The task is to find, among 14 crystals of space group R-3m, a crystal whose minimum direct gap is 5.677 eV to within 0.200 eV. Each candidate is calculated in turn with r2SCAN, using VASP 6.6.1. The structures entering these calculations come from an earlier relaxation with PBE. The mean atomic mass of every candidate is known in advance and is given in the following table.

```json
[
  {"candidate": "Sc6GaN7", "mean atomic mass (u)": 31.3},
  {"candidate": "ScAl6InN8", "mean atomic mass (u)": 27.1},
  {"candidate": "LiYF4", "mean atomic mass (u)": 28.6},
  {"candidate": "ZrRuN2", "mean atomic mass (u)": 55.1},
  {"candidate": "NaYS2", "mean atomic mass (u)": 44.0},
  {"candidate": "Cu2ICl", "mean atomic mass (u)": 72.4},
  {"candidate": "K4NaCl5", "mean atomic mass (u)": 35.7},
  {"candidate": "LiBiO2", "mean atomic mass (u)": 62.0},
  {"candidate": "Rb2O", "mean atomic mass (u)": 62.3},
  {"candidate": "ZrSn3S8", "mean atomic mass (u)": 58.7},
  {"candidate": "Zr3PtS8", "mean atomic mass (u)": 60.4},
  {"candidate": "LiCoO2", "mean atomic mass (u)": 24.5},
  {"candidate": "Sr2SO", "mean atomic mass (u)": 55.8},
  {"candidate": "Pb5SeS4", "mean atomic mass (u)": 124.3}
]
```

We can guide the search with a trend seen in earlier results for crystals of space group R-3m: where the mean atomic mass is higher, the minimum direct gap is mostly smaller.

1. We begin the search with LiYF4, obtaining a minimum direct gap of 7.587 eV.
2. Because the value is above the target, we look for a higher mean atomic mass and take ZrRuN2 (55.1 u). Its result is 0.993 eV.
3. From the last two results, a linear estimate gives a mean atomic mass of roughly 36.3 u. Among the candidates left, K4NaCl5 is nearest with 35.7 u. The result is 5.617 eV.

This crystal is therefore the one we were looking for, and the search ends here.